At what biaxial strain in the (010) plane does LaSO (Cmce) reach a minimum direct gap of 1.97 eV, to within 0.01 eV? To find out, we run PBEsol calculations in VASP at several settings. Calculations are possible at -3.6, -2.4, -1.2 and 0 %, and at no other settings.

To begin, we calculate at -3.6 %. The result is 2.02 eV.

With the first run at the end of the range already too high, every remaining candidate lies on one side. The workflow picks -1.2 % and obtains 1.97 eV. That is close enough to 1.97 eV, and the search ends after two runs.